Tuning the volume per atom of TaSi5C6 (P3m1) by biaxial strain in the (11-20) plane

For TaSi5C6 (P3m1), the question is which biaxial strain in the (11-20) plane gives a volume per atom of 10.719 Å³ within 0.020 Å³. Each run is an r2SCAN calculation in VASP. Calculations are available only at -2.4, -1.6, -0.8 and 0 %.

The search begins at 0 % with a result of 10.983 Å³. The value so far is too high. Since stretching a crystal usually gives it more volume, the next run uses −0.8 %, which gives 10.843 Å³. By linear estimate from the last two runs, the target lies near −1.51 %. The run at −1.6 %, the closest setting available, gives 10.707 Å³. This is within the tolerance of the target, and the search ends after three runs.